### TaAlO4 (Cmc2_1): biaxial strain in the (001) plane required for a target mean nearest-neighbour distance

Calculations with r2SCAN in the unnamed plane-wave code determine at which biaxial strain in the (001) plane the mean nearest-neighbour distance of TaAlO4 (Cmc2_1) reaches 1.825 Å within 0.001 Å. Computations were restricted to -1.5, -0.75, 0, +0.75 and +1.5 %.

A first run at −0.75 % gives 1.829 Å. −1.5 % is chosen next because the value is too high and stretching a crystal usually moves its atoms apart. It gives 1.825 Å. This is within tolerance: −1.5 % gives 1.825 Å, found in two runs.